Determination of the pressure at which MgO (rock salt) attains a specified minimum direct gap

This record addresses the following question: at which pressure does the minimum direct gap of MgO (rock salt) reach 8.84 eV, within 0.03 eV? The answer is determined by calculations with GLLB-SC in GPAW. Prior to these calculations, all structures had been relaxed using PBEsol. Calculations are available only at the following settings: 0, 3, 6 and 9 GPa.

At 0 GPa, the initial calculation yields 8.22 eV. A value that is too low at the outermost setting leaves only one direction open. This was the outcome of the first run, and the search continued with 3 GPa, which gave 8.43 eV.

From the last two points, a linear estimate puts the target at roughly 8.9 GPa. The nearest setting is 9 GPa, where the result is 8.82 eV. With this result the target of 8.84 eV is met within the tolerance, and the search ends.